**Progress on screening crystals of three elements by minimum direct gap**

The task is to pick out, from 12 crystals of three elements, one with a minimum direct gap of 2.080 eV within 0.100 eV. The candidates are calculated singly with WC in FLEUR MaX-R8.1. For the geometry, we relied on structures relaxed earlier with PBEsol. For guidance we have the mean atomic mass of all candidates, as follows:

```
candidate         mean atomic mass (u)
LiNbO3 (C2/m)                     29.6
CaBe2Sb2 (P-3m1)                  60.3
VCu3S4 (P-43m)                    46.2
NbCu3Se4 (P-43m)                  74.9
YNbO4 (P-4m2)                     41.0
KNbO3 (R3m)                       36.0
MgZnO2 (R-3m)                     30.4
ScInN2 (P-4m2)                    46.9
YOF (R-3m)                        41.3
Al3Sb2As (P3m1)                   66.6
ZrHfO4 (P-4m2)                    55.6
AlGaO3 (R3c)                      28.9
```

In earlier results for crystals of three elements, those with a higher mean atomic mass have tended to show a smaller minimum direct gap, and we use that to choose the next candidate.

We began with CaBe2Sb2, whose minimum direct gap comes out at 1.020 eV. Too low. Going to a lower mean atomic mass, we tried VCu3S4 (46.2 u) and got 1.409 eV. The result is below the target, so the next pick has a lower mean atomic mass. That is YNbO4, with 41.0 u, and it gives 2.119 eV. This crystal meets the target of 2.080 eV, which completes the search.